Target: a maximum zone-centre phonon frequency without LO shift of 261.5 cm⁻¹, within 60.0 cm⁻¹, among 12 crystals of two elements. Candidates are calculated sequentially with PET-MAD-S 1.6+D3(BJ) in UPET. The volume per atom of each candidate is known from earlier calculations and is listed below.

| candidate | structure | volume per atom (Å³) |
|---|---|---|
| GaSe | P6_3/mmc | 24.41 |
| HgTe | wurtzite | 34.93 |
| AlH3 | R-3c | 8.21 |
| SrC2 | C2/m | 19.12 |
| SiC | wurtzite | 10.26 |
| ScN | zinc blende | 14.25 |
| P2S3 | P-1 | 22.84 |
| SiO2 | I4/mcm | 12.27 |
| AlSe | C2/m | 26.18 |
| PtO | P4_2/mmc | 12.62 |
| OsSi | P2_13 | 13.19 |
| InS | R3m | 26.19 |

The choice of candidate is guided by earlier results for crystals of two elements: in these, the volume per atom and maximum zone-centre phonon frequency without LO shift mostly move in opposite directions, so a larger volume per atom points to a lower maximum zone-centre phonon frequency without LO shift.

We begin with AlSe, which gives 452.5 cm⁻¹. As the value exceeds the target, a crystal with a larger volume per atom is chosen next. This is InS, at 26.19 Å³, and the result is 303.5 cm⁻¹. This is the crystal the search was looking for, so it ends here.